**Finding the pressure that gives GaIn3As4 (Amm2) a set lattice parameter a**

Using PBE in GPAW 26.7.0, we searched for the pressure giving a lattice parameter a of 4.1322 Å for GaIn3As4 (Amm2), to within 0.0080 Å. The search was limited to the settings for which runs were possible, namely 0, 2, 4, 6 and 8 GPa.

We started at 6 GPa, which gave 4.1603 Å. The result so far was too high. It is known that pressure usually shortens the lattice parameters, so 8 GPa was chosen next and gave 4.1308 Å. This was within the tolerance, and the search ended after two runs.